At which biaxial strain in the (001) plane does the density of SrNb2PbO6 (P4/mmm) reach 7.12 g/cm³, within 0.02 g/cm³? Calculations with PET-OMAD-S in UPET 0.3.1 answer this. Calculations are available only at -2.4, -1.2, 0, +1.2 and +2.4 %.

Starting at 0 %, the value is 7.30 g/cm³. +1.2 % comes next and gives 7.17 g/cm³. It was chosen because the value so far is too high and stretching a crystal usually lowers its density. Continuing in the same direction, a run at +2.4 % gives 7.05 g/cm³. No setting meets the target of 7.12 g/cm³. It lies between the results for +1.2 % and +2.4 %, and the closer of these is +1.2 % with 7.17 g/cm³. Linear interpolation places the target near +1.7 %.